The target is a band gap of 1.349 eV for Al4In3As4P3 (R3m), with a tolerance of 0.008 eV. The setting varied is strain along [0001] under uniaxial stress. Each run is an r2SCAN calculation in the unnamed plane-wave code. The settings that can be computed are -1.6, -0.8, 0, +0.8 and +1.6 %.

The first run, at +1.6 %, gives 1.231 eV. The first run sat at the edge of the available settings. It came out too low. Settings on only one side are left to try. The run with +0.8 % gives 1.311 eV.

Still short of the target, though the last step helped. The search goes on to 0 %. There the value is 1.344 eV. That is within the allowed distance from 1.349 eV. The search is complete.